The pressure that gives GeTeO4 (Cmmm) a chosen band gap

At which pressure does the band gap of GeTeO4 (Cmmm) come to 0.44 eV, within 0.01 eV? Calculations with PBEsol in VASP answer this. Only the settings 0, 5, 10, 15 and 20 GPa are available for this search.

A first run at 10 GPa returns 0.31 eV. The result lies below the target. A second run at 20 GPa shows the direction and gives 0.19 eV.

A straight line through the last two runs reaches the target at about -0.8 GPa. The nearest available setting is 0 GPa, and it gives 0.44 eV. With this result inside the tolerance, the search concludes after three runs.